At what pressure does the minimum direct gap of Ta3VO10 (Pm) come to 1.839 eV, within a tolerance of 0.009 eV? Calculations with LDA in VASP 6.6.1 are used to find out. For this question the available runs cover 0, 3, 6 and 9 GPa only.

At 0 GPa, the starting point, the calculation yields 1.669 eV. The opening run sat at the end of the available range and fell short of the target. Only one direction is left to try, so 3 GPa follows, with a result of 1.746 eV. Taking a straight line through the previous two runs, the target falls at about 6.6 GPa, and the closest setting that can be used, 6 GPa, produces 1.800 eV. By a linear estimate from the last two runs, the target should lie near 8.2 GPa. Using the closest available setting, 9 GPa, gives 1.841 eV. With this the result falls inside the tolerance, so no further runs are needed.

The runs described above are listed in the table below in the order in which they were made.

| pressure (GPa) | minimum direct gap (eV) |
|---|---|
| 0 | 1.669 |
| 3 | 1.746 |
| 6 | 1.800 |
| 9 | 1.841 |